**Search among crystals of space group R3m that contain sulfur for a specified volume per atom**

The task is to find, among 12 crystals of space group R3m that contain sulfur, one whose volume per atom equals 22.4 Å³ within 0.4 Å³. Each candidate is calculated in turn with VASP at the rev-vdW-DF2 level. The following table gives the mean atomic mass, already known, for every candidate.

| candidate | mean atomic mass (u) |
|---|---|
| MnGa2S4 | 46 |
| MnSnS3 | 54 |
| Ge2BiSb3S8 | 70 |
| InGeBiS4 | 75 |
| TiMoS4 | 45 |
| ScGeSbS4 | 53 |
| In2Ge2Te4S | 102 |
| GeSb2S4 | 63 |
| CoPtTeS | 103 |
| InGeSbS4 | 62 |
| WMoSeS3 | 76 |
| PbSb2Te2S2 | 110 |

Among crystals of space group R3m that contain sulfur, those with a higher mean atomic mass have mostly been found to have a larger volume per atom as well. The choice is guided accordingly. For MnGa2S4, the first candidate, a volume per atom of 20.3 Å³ is calculated. The value falls short of the target. Next, GeSb2S4 is chosen for its higher mean atomic mass (63 u), and 23.3 Å³ is obtained. Since the result is too high, a lower mean atomic mass is required. The candidate MnSnS3 (54 u) gives 20.1 Å³. By a straight line through the last two points, the target lies near a mean atomic mass of 60 u. InGeSbS4, with 62 u, comes closest and gives 22.6 Å³. The search is ended here, since this crystal is the one sought. It was found after four runs.